Goal: a surface energy of 0.8 J/m², within 0.1 J/m², among 10 films that contain indium. Candidates are calculated singly with PBE in VASP. Earlier calculations give the mean nearest-neighbour distance of each candidate:

| candidate | crystal structure | film | mean nearest-neighbour distance (Å) |
|---|---|---|---|
| Sc3AlIn2N6(100) | C2/m | 6.8 Å | 2.158 |
| GaInN2(11-20) | R-3m | 6.3 Å | 2.025 |
| ScZnInO4(11-20) | R3m | 5.2 Å | 1.984 |
| InP(110) | zinc blende | 8.4 Å | 2.554 |
| GaIn2As2N(100) | I-4m2 | 8.0 Å | 2.326 |
| Al5In2(11-20) | R-3m | 4.6 Å | 2.870 |
| InCuSeS(11-20) | P3m1 | 8.0 Å | 2.392 |
| Ga4InSb5(11-20) | R3m | 4.5 Å | 2.668 |
| YScIn2N4(010) | C2/m | 8.4 Å | 2.233 |
| In2Sb3(10-11) | P-3m1 | 10.7 Å | 2.991 |

Guide for the search: in earlier results for films that contain indium, a larger mean nearest-neighbour distance mostly came with a lower surface energy.

Starting with GaIn2As2N(100), the surface energy comes out as 0.5 J/m². The value falls short of the target. A crystal with a smaller mean nearest-neighbour distance is next, Sc3AlIn2N6(100) with 2.158 Å, and it gives 0.7 J/m². That meets the tolerance. The search ends here after two runs.